### Finding the share of Si replaced by Sn that gives Si (diamond) a wanted density

Using PBE in the unnamed plane-wave code, the density of Si (diamond) is calculated at several values of the share of Si replaced by Sn until it comes to 2.206 g/cm³, within 0.200 g/cm³. Only the following settings can be run: 0, 12.5, 62.5, 75 and 100 %.

Starting at 62.5 %, the value comes out as 4.689 g/cm³. That is higher than wanted, but from one run the direction is unclear. A run at 12.5 % gives 2.960 g/cm³. Not far enough yet. The next setting, 0 %, lies further in the same direction and gives 2.279 g/cm³. Since this lies within the tolerance, the setting is accepted and the search ends.